Among 10 films with (11-20) faces, one with a surface energy of 2.4 J/m², to within 0.1 J/m², is sought. Each candidate is calculated in turn with PET-OMAD-S in UPET 0.3.1.

For each candidate, the mean nearest-neighbour distance is known from earlier calculations:

\begin{tabular}{lrrr}
\hline
candidate & crystal structure & film & mean nearest-neighbour distance (Å) \\
\hline
In3SbAsP(11-20) & P3m1 & 4.3 Å & 2.5840 \\
Cd5Se2S3(11-20) & R3m & 4.3 Å & 2.4744 \\
Al2GaP3(11-20) & P3m1 & 5.8 Å & 2.3335 \\
TiNbCN(11-20) & R3m & 4.6 Å & 2.0757 \\
HfMoN2(11-20) & P-6m2 & 7.4 Å & 2.1062 \\
MoSi3C4(11-20) & P3m1 & 6.2 Å & 1.8331 \\
Hg3Te2Se(11-20) & P3m1 & 9.0 Å & 2.6873 \\
Al2GaP2N(11-20) & P3m1 & 7.3 Å & 2.0982 \\
MgScGaO4(11-20) & R3m & 5.0 Å & 1.9318 \\
Li2WGeO6(11-20) & R-3 & 10.1 Å & 1.8386 \\
\hline
\end{tabular}

Earlier data on films with (11-20) faces show that the surface energy is mostly lower where the mean nearest-neighbour distance is larger. This holds for films with (11-20) faces and directs the search.

A first calculation for Al2GaP2N(11-20) yields 0.7 J/m².

Since the value is below the target, MoSi3C4(11-20) is chosen for its smaller mean nearest-neighbour distance of 1.8331 Å. Its result is 2.4 J/m².

This crystal meets the target of 2.4 J/m², so the search stops here.